Among 10 films that contain oxygen, we look for an electron affinity of 2.09 eV, give or take 0.10 eV. The candidates are calculated one after another using r2SCAN in the unnamed plane-wave code. Here is the band gap of each candidate, as found in earlier calculations.

| candidate | crystal structure | film | band gap (eV) |
|---|---|---|---|
| TiAlBi2O6(11-20) | R-3 | 11.1 Å | 1.6 |
| YAlO3(11-20) | R-3c | 8.0 Å | 4.6 |
| YTaO4(100) | P2_1 | 5.1 Å | 3.5 |
| SiO2(001) | P4_12_12 | 21.1 Å | 4.5 |
| AgIO4(001) | I4_1/a | 5.8 Å | 1.0 |
| In2WO6(001) | P4_2/mnm | 9.6 Å | 2.0 |
| TiGeO4(010) | Cmmm | 16.1 Å | 1.5 |
| GaInO3(100) | C2/m | 19.1 Å | 2.4 |
| Ba2SnPbO6(100) | I4/m | 11.8 Å | 0.6 |
| MgZn2O3(010) | Imm2 | 4.9 Å | 2.3 |

Earlier results for films that contain oxygen show that those with a larger band gap mostly have a smaller electron affinity. We use this to guide the choice.

The search begins with TiGeO4(010), which gives 6.44 eV. Since the result is above the target, we pick a crystal with a larger band gap, namely YAlO3(11-20) (4.6 eV). It gives 2.07 eV. With this result within the tolerance, we have found our crystal after two runs in total.